I searched for the thickness of a film with (001) faces that gave Zr2N2O (Pnma) a mean nearest-neighbour distance of 2.036 Å within 0.008 Å, calculating each setting with PBEsol in VASP. I was limited to runs at 4.2, 8.4, 12.6 and 16.8 Å, so no intermediate settings were tried.

My first run was at 4.2 Å. It gave 1.967 Å. The result from the first run, made at an end setting, was too low. Because no setting existed past that end, the search could only continue in one direction, and 12.6 Å gave 2.101 Å.

The target was bracketed by the runs at 4.2 Å and 12.6 Å. A run at 8.4 Å, between those, gave 2.036 Å. That was within the tolerance of the target, so the search stopped there.

Below is the full list of runs, in the same order as they were made.

```
thickness (Å)  mean nearest-neighbour distance (Å)
4.2                                          1.967
12.6                                         2.101
8.4                                          2.036
```